Goal: a transverse strain of 0.452 % for Ru (hcp), within 0.040 %, set by strain along [0001] under uniaxial stress. All runs are GFN1-xTB calculations in tblite 0.8.0. The available settings are limited to -2, -1, +1 and +2 %. No other values can be run.

Run 1 is at +1 %: -0.191 %.

A crystal that is stretched in one direction usually shrinks across it. As the value is too low, -2 % is the next setting to try. It gives 0.467 %. The result lies within the tolerance, and no further runs are needed.